This search looked for a crystal among 13 crystals that contain fluorine with a Fermi velocity of 2.388 ×10⁵ m/s, within 0.100 ×10⁵ m/s. The Fermi velocity was computed one candidate at a time, with r2SCAN in VASP. For each candidate, the volume per atom was known from earlier calculations. The values were as follows.

```
candidate          volume per atom (Å³)
Cu2NF (P-4m2)                    11.603
Cd2NF (P-3m1)                    14.732
CoF3 (ReO3 type)                 13.647
CuF (zinc blende)                13.701
CuPbPF (P4/mmm)                  18.850
CuF (I4/mmm)                     11.625
Ta2F (Fmmm)                      15.995
ZrF2 (I4/mmm)                    12.678
NbTeF2 (P4/mmm)                  22.401
HfF2 (I4/mmm)                    12.120
NaHgF2 (R-3m)                    15.777
VO2F (P4/mmm)                    12.497
AuF (rock salt)                  15.417
```

Earlier results showed a trend for crystals that contain fluorine: those with a larger volume per atom mostly had a higher Fermi velocity. This guided which candidate was tried.

I started with CoF3, which gave 2.008 ×10⁵ m/s. Because the result was too low, the search turned to a larger volume per atom. CuF (zinc blende), with a volume per atom of 13.701 Å³, gave 0.869 ×10⁵ m/s. With CuF (zinc blende), the value moved away from the target instead of toward it. This showed that the volume per atom alone did not decide the result, and the search was continued. To bring the value up, a candidate with a larger volume per atom was needed. The choice was NaHgF2, at 15.777 Å³, and its result was 4.421 ×10⁵ m/s. From a straight line through the last two results, the target corresponded to a volume per atom of about 14.589 Å³. Among the candidates left, Cd2NF was nearest at 14.732 Å³. Its result was 2.080 ×10⁵ m/s. A linear estimate from the last two results placed the target at a volume per atom of about 14.869 Å³. The nearest candidate left was AuF (15.417 Å³), which gave 2.398 ×10⁵ m/s. Since this was close enough to 2.388 ×10⁵ m/s, this crystal was the one looked for and the search ended after five runs.